Target bulk modulus: a search across crystals that contain potassium

To find which of 11 crystals that contain potassium has a bulk modulus of 159 GPa within 6 GPa, I calculated the candidates one by one with PET-OMat-S in UPET.

Earlier calculations provide the volume per atom for each candidate, as listed in the following table.

```
candidate          structure  volume per atom (Å³)
KNiF3       cubic perovskite                13.465
K3Bi2SbO9             P4/mmm                14.977
RbKLiInCl6             F-43m                27.119
K2TaSbO6              P4/mmm                13.038
KNaSi7                  P3m1                19.987
KPdF3       cubic perovskite                15.895
K3NaAg8                 P3m1                24.181
K2RuMoO6              P4/mmm                12.244
Cs3KAg2Sb2                Pm                42.018
KPb2Br5               I4/mcm                33.892
Rb2KAlF6               Fm-3m                17.149
```

Among crystals that contain potassium, a larger volume per atom has mostly gone with a lower bulk modulus in earlier results, and I chose candidates accordingly.

The first candidate is KPdF3, whose bulk modulus comes out as 68 GPa. The value is below the target. Moving to a smaller volume per atom, I calculated K2RuMoO6, whose volume per atom is 12.244 Å³, and found 158 GPa. That is within the tolerance of the target, and I stopped the search at this crystal.